The Grüneisen parameter of BAs (zinc blende) should come to 0.779, within 0.006. The question is which pressure achieves this. Runs with PBEsol in Quantum ESPRESSO are used to find out. Settings are fixed in advance. They are 0, 3, 6, 9 and 12 GPa, and runs are possible at these only.

The search starts at 0 GPa. The result is 0.797. Run one sat at the edge of the available settings. It came out too high. The remaining candidates all lie on one side. Next is 3 GPa. Its value is 0.768. No available setting reaches 0.779 within the tolerance. The target lies between the results of 0 GPa and 3 GPa, which are neighbours. Of these, 3 GPa is closer, at 0.768. The line joining the two results meets the target at about 1.9 GPa.